Matching a desired energy above the bulk within sheets that contain selenium

Among 10 sheets that contain selenium, we seek one with an energy above the bulk of 0.764 J/m² to within 0.010 J/m², calculating the energy above the bulk with PBEsol+D3(BJ) in SIESTA for one candidate at a time. The layer spacing of each candidate, known from earlier calculations, is listed below.

```
candidate        form  layer spacing (Å)
HgPbTeSe     2 layers               8.13
GaSe         2 layers               7.84
SnSe2        4 layers               5.75
BiSbTe2Se    3 layers               9.63
Bi2Se3       3 layers               9.28
Sb2As2Te5Se  2 layers               9.57
Ga2In2TeSe3  2 layers               8.15
SnSeS        2 layers               5.63
In4TeSe2S    2 layers               8.29
BiSbSe3      2 layers               9.30
```

The choice of candidates is guided by the observation, from earlier results for sheets that contain selenium, that a larger layer spacing tends to coincide with a higher energy above the bulk.

We begin with SnSe2, for which the energy above the bulk is 0.676 J/m².

The result is below the target, so GaSe, with a larger layer spacing of 7.84 Å, is calculated next and gives 0.485 J/m².

Contrary to expectation, GaSe takes the result further from the target. The layer spacing is thus not all that matters, and the search proceeds. Since the result lies below the target, the next candidate should have a larger layer spacing. The choice is Sb2As2Te5Se (9.57 Å), giving 0.840 J/m².

A linear estimate from the last two results suggests that the target corresponds to a layer spacing near 9.20 Å. The nearest remaining candidate is Bi2Se3, with 9.28 Å, which yields 0.764 J/m².

This crystal thus satisfies the target, and the search ends after four runs in total.